# InAs (zinc blende): setting transverse speed of sound by share of In replaced by Ga

This search looks for the share of In replaced by Ga at which the transverse speed of sound of InAs (zinc blende) comes to 2.22 km/s, to within 0.02 km/s. PET-OMAD-S calculations, run in UPET. We can compute at 0, 25, 50, 75 and 100 %, and at no setting in between.

The first calculation, at 50 %, returns 2.31 km/s. Above target. One run does not show which way to go, so 0 % is tried next: 2.17 km/s.

Drawing a line through the last two results gives about 18 %. At 25 % the result is 2.21 km/s. This result is close enough to 2.22 km/s, and the search ends.